### Finding the biaxial strain in the (010) plane that gives GaInN2 (Cm) a wanted band gap

We look for the biaxial strain in the (010) plane that brings the band gap of GaInN2 (Cm) to 0.59 eV, allowing a deviation of 0.02 eV. The runs are SCAN calculations carried out in VASP. The calculations use crystal structures that had already been relaxed with another method, PBEsol. Calculations are available only at -1.2, 0, +1.2 and +2.4 %, so the answer has to be chosen from among these settings.

We begin at 0 % and obtain 0.77 eV.

That lies above the target. To learn which way to move, we add a run at −1.2 %, which gives 0.91 eV.

A straight line through the last two runs reaches the target at about +1.5 %. The nearest available setting is +1.2 %, which gives 0.60 eV.

The result agrees with 0.59 eV to within the tolerance, and no further runs are needed.